### Finding the biaxial strain in the (11-20) plane that gives KIn9Ni2 (P6/mmm) a chosen volume per atom

For KIn9Ni2 (P6/mmm), we look for the biaxial strain in the (11-20) plane at which the volume per atom equals 23.8 Å³ within 0.1 Å³. Each run uses PBEsol in VASP 6.6.1. The setting must come from the list -2, -1, 0, +1 and +2 %, as these are the only values at which a run is possible.

The first run, at 0 %, gives 23.5 Å³. So far the value is too low. Given that stretching a crystal usually gives it more volume, the search turns to +2 %, where the calculation yields 24.1 Å³. The last two runs, joined by a straight line, point to roughly +1.0 %. We choose +1 %, the nearest available setting, and find 23.8 Å³. This meets the target 23.8 Å³ within the tolerance and ends the search after three runs.

The table below collects the runs just described and keeps the order in which they were carried out.

```
strain (%)  volume per atom (Å³)
0                           23.5
2                           24.1
1                           23.8
```